For LaMnSi2 (Cmcm), the maximum atomic spin moment depends on the biaxial strain in the (100) plane. This search finds the biaxial strain in the (100) plane that gives a maximum atomic spin moment of 2.017 μB, within 0.004 μB. The calculations are done with RPBE in GPAW. The crystal structures were relaxed beforehand with PBE. Runs are possible only at the following settings: 0, +1.2, +2.4 and +3.6 %.

Run one uses +2.4 %. It yields 1.991 μB. The result lies below the target. The direction of change is not yet known. The next run, at +1.2 %, gives 1.963 μB. Fitting a straight line to the last two runs gives an estimate of +3.5 %. The run is made at +3.6 %, the nearest available setting. The result is 2.016 μB. The result is close enough to the target. The search finishes after three runs.